The aim is to find the biaxial strain in the (001) plane at which the strain normal to the plane of Zr3HfTi2N6 (Amm2) reaches 1.45 % within 0.10 %. Each run uses PBEsol in SIESTA. Only the settings -3, -1.5, +1.5 and +3 % are available for calculation.

A first calculation at -1.5 % gives 0.71 %. The last result was too low. The relevant physical fact is that a crystal that is stretched in a plane usually gets thinner across it. Accordingly, -3 % was chosen next. This run gave 1.40 %. The target is met within the tolerance. The search ends with this run.